Finding the biaxial strain in the (10-10) plane that gives Mg2SiO4 (P-3m1) a chosen band gap

The biaxial strain in the (10-10) plane is varied until the band gap of Mg2SiO4 (P-3m1), calculated with PBE in VASP 6.6.1, lies within 0.030 eV of 5.067 eV. The structures were relaxed beforehand with PBEsol. The choice is limited to -3, -1.5, 0, +1.5 and +3 %, since runs are possible only there.

At 0 %, the first run gives 4.797 eV.

Too low, but a single run gives no direction. A second run at -3 % gives 5.056 eV. That lies close enough to the target of 5.067 eV, and the search stops here.